This page records a search for the share of P replaced by As at which the Debye temperature of Al2In2SbP3 (Amm2) comes to 279.2 K, with a tolerance of 3.0 K. All runs use PET-OMAD-S in UPET. We can run calculations at 0, 33.3, 66.7 and 100 % and at no other settings.

At 100 %, the first value obtained is 260.9 K.

The first run used the setting at one end of the range, and its value came out too low. That leaves only the settings on one side, so 33.3 % is tried next. It gives 288.0 K.

The linear estimate based on the last two results is about 55 %, so the next run is at 66.7 %, the nearest available setting. It gives 273.8 K.

None of the available settings is within the tolerance. The target, 279.2 K, falls between the results for 33.3 % and 66.7 %, and these two are neighbours. Of the two, 66.7 % is closer, with 273.8 K. Drawing a straight line between the two results gives about 54 % for the target.